This section determines the biaxial strain in the (001) plane that brings the minimum direct gap of SiC3 (P-4m2) to 1.82 eV, to within 0.01 eV, using TPSS as implemented in VASP 6.6.1. Calculations are available only at the settings 0, +1.5, +3 and +4.5 %.

A first calculation at +4.5 % gives a value of 1.74 eV. The result of the first run, made at an end of the range, is too low. Only settings on one side are left, and +3 % comes next, giving 1.77 eV. A straight line fitted to the previous two runs crosses the target at about +0.5 %. The next calculation uses the closest available setting, 0 %, and yields 1.87 eV. From the last two runs, a linear estimate puts the target at roughly +1.5 %. At +1.5 %, the nearest setting available, the result is 1.82 eV. That result is within the tolerance, and the search is complete after four runs.